Band gap of Ge4SN4O (Cm) as a function of strain along [010] under uniaxial stress

The objective is a band gap of 2.541 eV for Ge4SN4O (Cm), to within 0.010 eV, by adjusting the strain along [010] under uniaxial stress. Each run is an LDA calculation in VASP 6.6.1. Only the following settings can be evaluated: -2, -1, 0, +1 and +2 %.

The first run, at 0 %, gives 2.671 eV. This is above the target. As a single run does not show in which direction to move, a second run is made at −2 %. It gives 2.738 eV.

As the last step went the wrong way, the next setting, +2 %, is chosen on the other side. It gives 2.547 eV. The result is close enough to the target, and the search stops after three runs.